# Finding a target electron affinity among films with (010) faces

Sought here is a crystal among 10 films with (010) faces with an electron affinity of 4.648 eV, within 0.050 eV. Values come from r2SCAN+rVV10 in the unnamed code, one candidate at a time. Geometries come from an earlier relaxation with r2SCAN. From earlier calculations, each candidate has a known band gap:

| candidate | crystal structure | film | band gap (eV) |
|---|---|---|---|
| SnPb4Te2S3(010) | I4mm | 9.3 Å | 0.544 |
| PbSO3(010) | P2_1/m | 10.6 Å | 3.453 |
| Cu2GeSe3(010) | Cc | 17.9 Å | 0.249 |
| AlGaO3(010) | Cc | 5.6 Å | 3.710 |
| GaIn3P4(010) | Cm | 10.2 Å | 1.329 |
| CdPbAsP(010) | Cc | 12.9 Å | 0.393 |
| ZnCd2Hg3Te3S3(010) | Cm | 13.0 Å | 0.823 |
| Cd2Hg3Te3Se2(010) | Cm | 9.2 Å | 1.156 |
| Al2Ga2AsP3(010) | Cm | 7.9 Å | 1.550 |
| CrIn2TeO8(010) | Cmmm | 3.4 Å | 0.254 |

For films with (010) faces, a larger band gap has mostly gone with a smaller electron affinity in earlier results. The choice is guided by that.

For SnPb4Te2S3(010), the first candidate, the electron affinity is 3.589 eV. Below target, so the search moves to a smaller band gap: Cu2GeSe3(010) at 0.249 eV gives 4.677 eV. That matches the target of 4.648 eV, so this is the crystal the search was looking for. Total: two runs.